Among 14 point defects in crystals that contain oxygen, a crystal with a substitution energy of 3.915 eV ± 0.300 eV is sought. Candidates are calculated one after another using UPET 0.3.1 at the PET-OMat-S level. The change in volume per atom of each candidate is known from earlier calculations and is listed below.

```
candidate	crystal structure	defect	change in volume (%)
Na2TaO3	C2/m	Pb-doped, cell of 36 atoms	3.54
In2O3	R-3c	Ge-doped, cell of 30 atoms	-1.60
Ba3In2O5F2	I4/mmm	Ti-doped, cell of 24 atoms	-2.37
Mg2ScGa3O8	Cm	Ge-doped, cell of 28 atoms	0.41
MgZnSn2O6	R3	Bi-doped, cell of 40 atoms	1.69
Sc2Ge2O7	C2/m	B-doped, cell of 33 atoms	-3.87
La3SnO3	C2/m	Ga-doped, cell of 28 atoms	-0.72
ZrHfO4	Cmmm	Y-doped, cell of 24 atoms	2.48
SrTiO3	I4/mcm	Ir-doped, cell of 40 atoms	-1.14
InBO3	R-3c	Hg-doped, cell of 40 atoms	4.81
HfTiO4	Pmn2_1	Sc-doped, cell of 24 atoms	2.28
Y2O3	P-3m1	Ba-doped, cell of 45 atoms	3.27
Ba2SnO4	I4/mmm	Ga-doped, cell of 35 atoms	-1.30
Ga3InCu4O8	P2/m	Hg-doped, cell of 32 atoms	2.15
```

For point defects in crystals that contain oxygen, earlier results indicate that the substitution energy is mostly higher where the change in volume per atom is larger. The candidates are chosen on this basis.

1. Bi-doped MgZnSn2O6 was calculated first and yielded 2.640 eV.
2. Being below the target, the result points to a larger change in volume per atom. For Sc-doped HfTiO4 (change in volume per atom 2.28 %), the calculation gave 1.417 eV.
3. This step, with Sc-doped HfTiO4, went the wrong way despite the rule of thumb, and the change in volume per atom alone clearly does not settle the matter. The search is continued. As the last result is too low, Pb-doped Na2TaO3, with a larger change in volume per atom (3.54 %), was calculated next and gave 4.123 eV.

This crystal reproduces 3.915 eV within the tolerance and is therefore the one that was looked for.